The following question is considered: which of 13 crystals that contain chlorine has a minimum direct gap of 5.183 eV, within 0.200 eV? The minimum direct gap is obtained with optB88-vdW in SIESTA 5.4.2, one candidate after another. For each candidate, the formation energy has already been calculated. The values are given below.

```json
[
  {"candidate": "LiCl (rock salt)", "formation energy (eV/atom)": -2.1454},
  {"candidate": "K5Br2Cl3 (Immm)", "formation energy (eV/atom)": -2.2716},
  {"candidate": "LiInNCl (R3m)", "formation energy (eV/atom)": -0.9228},
  {"candidate": "Cs5Br2Cl3 (Immm)", "formation energy (eV/atom)": -2.3573},
  {"candidate": "Ca2H2BrCl (P4mm)", "formation energy (eV/atom)": -1.8016},
  {"candidate": "Rb5Br2Cl3 (Immm)", "formation energy (eV/atom)": -2.2859},
  {"candidate": "GeICl (Pnma)", "formation energy (eV/atom)": -1.0755},
  {"candidate": "CuBiCl4 (C2/m)", "formation energy (eV/atom)": -1.0716},
  {"candidate": "InCuCl4 (C2/m)", "formation energy (eV/atom)": -1.0581},
  {"candidate": "KCaCl3 (cubic perovskite)", "formation energy (eV/atom)": -2.5785},
  {"candidate": "K2MgCl4 (I4/mmm)", "formation energy (eV/atom)": -2.4288},
  {"candidate": "Na5Br2Cl3 (Immm)", "formation energy (eV/atom)": -2.0630},
  {"candidate": "LiBiCl4 (C2/m)", "formation energy (eV/atom)": -1.6491}
]
```

Among crystals that contain chlorine, earlier results indicate that the minimum direct gap is mostly smaller where the formation energy is higher. The candidates are selected with this in mind.

A value of 4.406 eV results for Na5Br2Cl3, the first candidate.

The value is too low. The next candidate is therefore Rb5Br2Cl3, whose formation energy is lower, at -2.2859 eV/atom, and for which 4.466 eV is obtained.

Since the value falls short of the target, a candidate with a lower formation energy is chosen, namely KCaCl3 (-2.5785 eV/atom). The calculation yields 5.091 eV.

The target is met by KCaCl3, for which 5.091 eV is obtained. In all, three runs were required.